# A search among crystals of space group R32 for a chosen formation energy

The task: among 9 crystals of space group R32, find one with a formation energy of -3.25 eV/atom, within 0.10 eV/atom. Each candidate is calculated in turn with PBEsol in GPAW 26.7.0. For every candidate, the mean atomic mass is known in advance:

| candidate | mean atomic mass (u) |
|---|---|
| CaCo2SnO6 | 37 |
| PtRh2 | 134 |
| Sr5Mg | 77 |
| V2Ga3As3 | 67 |
| Sc2ZrPbO6 | 48 |
| GaInSe3 | 84 |
| LaRu2SbO6 | 56 |
| LaYSc2O6 | 41 |
| SrSc2ZrO6 | 36 |

Earlier results for crystals of space group R32 show a trend. Those with a higher mean atomic mass mostly have a higher formation energy. This guides the choice.

1. First up: Sr5Mg, with a formation energy of 0.05 eV/atom.
2. Too high. We move to a lower mean atomic mass and pick SrSc2ZrO6 (36 u). The result is -3.31 eV/atom.

The result matches -3.25 eV/atom within the tolerance. The search among the crystals stops here.